**Search over strain along [0001] under uniaxial stress for a target minimum direct gap of LuYO3 (P6_3/mmc)**

I wanted to find the strain along [0001] under uniaxial stress at which the minimum direct gap of LuYO3 (P6_3/mmc) reaches 5.854 eV, within 0.008 eV, using PBE0@PBE calculations in GPAW. The crystal structures were relaxed beforehand with PBEsol. In this setup, runs are possible only at -3.6, -2.4, -1.2 and 0 %.

I began with a run at −2.4 %, which gave 5.759 eV. The value is below the target. To find the direction, I tried 0 %, which gave 5.855 eV. The result lies within the tolerance of the target, so no further runs are needed.